At which pressure does the mean nearest-neighbour distance of Na2O (antifluorite) reach 2.277 Å, within 0.008 Å? We answer this with calculations using PET-OMAD-S in UPET 0.3.1. The available settings are 0, 5, 10 and 15 GPa. Values between them cannot be run.

At 0 GPa, the first run gives 2.399 Å.

At this point the result is too high. It is known that pressure usually brings the atoms closer together. Applying this, the next setting is 10 GPa, and the run gives 2.281 Å. With 2.281 Å at 10 GPa, the target of 2.277 Å is met.